**Which of the crystals of space group Imm2 has the effective electron mass we want**

Calculations with PBEsol in VASP, made one candidate at a time, are used to find which of 10 crystals of space group Imm2 reaches an effective electron mass of 0.392 mₑ, within 0.030 mₑ.

The band gap of every candidate is known from earlier calculations and is listed here.

| candidate | band gap (eV) |
|---|---|
| HfSiGePbO8 | 0.7 |
| Cd5Te4Se | 0.5 |
| BaSrHf2O6 | 3.9 |
| Zn5Te4Se | 1.0 |
| In2Se2S | 0.7 |
| GaInBN3 | 1.1 |
| MgSc2HfO6 | 3.0 |
| BaSi6N8 | 3.2 |
| MgSc2SnO6 | 1.5 |
| Mg4Cd3O7 | 1.2 |

Among crystals of space group Imm2, a larger band gap has usually gone hand in hand with a larger effective electron mass. That pattern steers the search. We start with In2Se2S, which gives 0.114 mₑ. That is too low, so the next candidate should have a larger band gap: MgSc2SnO6, with 1.5 eV. It gives 0.401 mₑ. At 0.401 mₑ, MgSc2SnO6 is close enough to 0.392 mₑ, so the search ends after two runs.